Biaxial strain in the (001) plane as a means of setting the volume per atom of Ni2SiGe (P2_1)

Calculations with PBEsol in VASP 6.6.1 are used to locate the biaxial strain in the (001) plane at which the volume per atom of Ni2SiGe (P2_1) reaches 11.958 Å³ to within 0.005 Å³. Runs are limited to -0.5, 0, +0.5 and +1 %, and no intermediate settings are available.

Starting at 0 %, we obtain 11.925 Å³.

Physically, stretching a crystal usually gives it more volume. As the value so far is too low, the next run was made with +1 %, which yields 11.994 Å³.

Drawing a straight line through the two most recent points gives about +0.48 % for the target. The closest setting we can use is +0.5 %, and it yields 11.957 Å³.

This agrees with the target of 11.958 Å³ within the tolerance, and the search ends after three runs.

The runs described above are listed in the table below in the order in which they were carried out.

| strain (%) | volume per atom (Å³) |
|---|---|
| 0 | 11.925 |
| 1 | 11.994 |
| 0.5 | 11.957 |